## Search over strain along [001] under uniaxial stress for a prescribed uniaxial stress of MnCu2SnS4 (I-42m)

This section describes a search for the strain along [001] under uniaxial stress that brings the uniaxial stress of MnCu2SnS4 (I-42m) to −0.199 GPa, within 0.040 GPa. All runs use MACE-MPA-0 in MACE 0.3.16. The set of admissible settings is restricted to -1, -0.5, +0.5 and +1 %.

The first run, at +1 %, gives 0.358 GPa.

At this stage the result is too high. It is known that more stretching needs more tensile stress. The search therefore moves to −0.5 %, where the calculated value is −0.174 GPa.

This result is within the tolerance, and the search ends after two runs.